The aim is to find the biaxial strain in the (0001) plane that brings the in-plane stress of CdGeP2 (R3m) to -2.050 GPa, with a tolerance of 0.400 GPa. Runs were done with PBEsol in GPAW. Calculations can be carried out at -3, -1.5, +1.5 and +3 % only.

The initial run was done at +1.5 % and yields 1.824 GPa.

The value so far is too high. Since more stretching needs more tensile stress, the next run uses -1.5 %, which gives -1.789 GPa.

That lies within the tolerance, and no further runs were needed.